Which strain along [001] under uniaxial stress brings Sn (I4_1/amd) to the target volume per atom?

We want the strain along [001] under uniaxial stress that brings the volume per atom of Sn (I4_1/amd) to 28.955 Å³, allowing 0.040 Å³ either way. Calculations with PET-OMat-S in UPET 0.3.1 settle this. The workflow supports runs at -1.2, 0, +1.2 and +2.4 % and at no other settings.

To begin with, we calculate at 0 % and get 28.462 Å³. The value so far is too low. Since stretching a crystal usually gives it more volume, the next setting to try is +1.2 %, which gave 28.727 Å³. The linear estimate from the last two runs is about +2.2 %. The nearest setting we can use is +2.4 %, and it gives 28.976 Å³. This meets the target of 28.955 Å³ within the tolerance, so no further runs are needed.